The question here is which of 11 crystals of four elements has an effective hole mass of 0.267 mₑ, within 0.060 mₑ. The effective hole mass is calculated with HLE16 in VASP, one candidate at a time. The structures used here are not relaxed with the same method. They were relaxed earlier with HSE06. The band gap of each candidate is known from earlier calculations and is listed below.

```
candidate,structure,band gap (eV)
Cd2CuAg3I8,C2,3.00
Cd2Cu3AgI8,C2,2.82
CdCuAgI4,I-4,2.92
NbAg3Te3Se,Ima2,1.20
BaCa3Sb2O,I4mm,1.40
Si2GeSn3N8,Cm,1.56
Zn2GeSnO6,R3,3.10
Li2LaAlO4,C2/m,2.20
SiGe2Sn3N8,Cm,1.00
AlGa2As2P,Imm2,1.61
GaBAsP,Pmm2,0.94
```

In earlier results for crystals of four elements, the effective hole mass was mostly larger when the band gap was larger. The next candidate is chosen with this in mind.

The first candidate is Si2GeSn3N8, whose effective hole mass comes out at 0.830 mₑ. The value is too high, which points to a smaller band gap. The next choice, SiGe2Sn3N8 at 1.00 eV, yields 0.924 mₑ. The result for SiGe2Sn3N8 moved away from the target, against the rule of thumb, so the band gap is not all that counts. The search continues. Since the result exceeds the target, the next choice is GaBAsP, whose band gap of 0.94 eV is smaller. It yields 0.252 mₑ. This crystal is the one the search was for. It took three runs to find it.